This search covers 12 crystals that contain nitrogen. The target is a band gap of 0.85 eV, within 0.10 eV, calculated with r2SCAN in GPAW for one candidate at a time. The crystal structures had been relaxed beforehand with a different method, PBEsol.

Known values of the mean atomic mass for the candidates are as follows.

```
candidate    structure  mean atomic mass (u)
Co3N2           I4/mmm                    41
NbN        zinc blende                    53
ScAl5N6             R3                    22
Sc5AlN6             Cm                    28
ScGaB2N4         P-42m                    24
In6As4PN          Pmm2                    86
Hf5NbC2N4        P-3m1                    89
PtN2              Pa-3                    74
Ti2SeN2         Cmc2_1                    41
GaIn2BN4            Pm                    46
Al3In2BN6           P1                    34
LuCuBrN           P3m1                    83
```

For crystals that contain nitrogen, previous results indicate that the band gap is mostly smaller where the mean atomic mass is higher. Candidates are chosen accordingly. Starting with NbN, the result is 0.00 eV. This is too low, so a crystal with a lower mean atomic mass is taken next: Al3In2BN6, whose mean atomic mass is 34 u. It gives 2.73 eV. Drawing a straight line through the two latest results gives a mean atomic mass of about 47 u. GaIn2BN4, with 46 u, is closest among those left and yields 1.08 eV. Status: no match. Wanted mean atomic mass: between 46 u and 53 u, as inferred from the results so far and the search rule. Untried candidates in that range: none. Closest result: GaIn2BN4, 1.08 eV.